**Finding the share of Hf replaced by Zr that gives HfSe3 (P2_1/m) the wanted band gap**

We want to find the share of Hf replaced by Zr that brings the band gap of HfSe3 (P2_1/m) to 0.590 eV, within 0.005 eV. The band gap is calculated with r2SCAN+rVV10, using the unnamed plane-wave code. The available settings are limited to 0, 25, 50, 75 and 100 %, and no runs are possible between or beyond them.

At 25 %, the first calculation gives 0.545 eV. The value is below the target. With only one run it is not yet clear which direction raises it, so the next run is at 50 %, which gives 0.568 eV.

Drawing a straight line through the last two results gives about 74 % for the target. The closest setting that can be run is 75 %. It gives 0.590 eV. This is within the tolerance, so the search ends here after three runs.